A crystal with a chosen band gap among films with (111) faces that contain fluorine

The question was which of 8 films with (111) faces that contain fluorine comes to a band gap of 0.87 eV, within 0.20 eV. I calculated the band gap one candidate at a time with PBE in GPAW 26.7.0. For each candidate, the mean nearest-neighbour distance is known from earlier calculations. Here they are:

| candidate | crystal structure | film | mean nearest-neighbour distance (Å) |
|---|---|---|---|
| BaF2(111) | fluorite | 7.2 Å | 2.651 |
| Si3F(111) | – | 10 Å, H-capped, F at the surface | 2.000 |
| SrF2(111) | fluorite | 6.8 Å | 2.504 |
| CdF2(111) | fluorite | 15.9 Å | 2.370 |
| PbF2(111) | fluorite | 3.5 Å | 2.580 |
| Sr3Cl2F4(111) | – | 10 Å, Cl at the surface | 2.611 |
| Sn3F(111) | – | 12 Å, H-capped, F at the surface | 2.401 |
| Si4F(111) | – | 13 Å, H-capped, F at the surface | 2.066 |

Earlier results for films with (111) faces that contain fluorine show that those with a larger mean nearest-neighbour distance mostly have a larger band gap, and I used this to guide the choice.

My first choice was CdF2(111), and its band gap turned out to be 3.02 eV. To bring the value down, the next candidate needed a smaller mean nearest-neighbour distance, so I took Si4F(111) (2.066 Å), which gave 0.84 eV. That makes this crystal the one being looked for, and the search stops here.